The target is a minimum direct gap of 0.550 eV, within 0.070 eV, among 15 crystals that contain germanium. Each candidate is calculated in turn with PBEsol, using Quantum ESPRESSO.

Each candidate's volume per atom, taken from earlier calculations, is shown in the following table.

```
candidate    structure  volume per atom (Å³)
CsTlGe2Cl6      P4/mmm                  27.7
Si2GeN4           Imma                   8.8
MgGa2GeN4          I-4                  11.5
SrAlGeH           P3m1                  18.7
Ge5Te2Se2S         R3m                  23.0
Ge3SnO8           Cmmm                  10.1
Si7Ge            P-43m                  20.3
Al2GeSnO6           R3                  10.2
Sc2Ge2Te5        P-3m1                  27.6
Al2Ge2O7          C2/c                  11.6
Si3Ge            P-4m2                  20.6
Si2Ge3SnN8          Pm                  12.3
CsRb5Au2Ge8       Pmm2                  32.6
GeSnO4          I4_1md                  10.8
Zr2GePbO6       P4/mmm                  13.9
```

Earlier results for crystals that contain germanium show that those with a larger volume per atom mostly have a smaller minimum direct gap. This guides the choice among the candidates.

For Zr2GePbO6, the first candidate, the calculation gives 1.821 eV. With the result too high, Ge5Te2Se2S is chosen for its larger volume per atom of 23.0 Å³. It returns 0.355 eV. The last two points, taken on a straight line, suggest a volume per atom of about 21.8 Å³. The best remaining match is Si3Ge, with 20.6 Å³, and its result is 0.523 eV. With this result, the crystal sought has been found, and the search stops after three runs.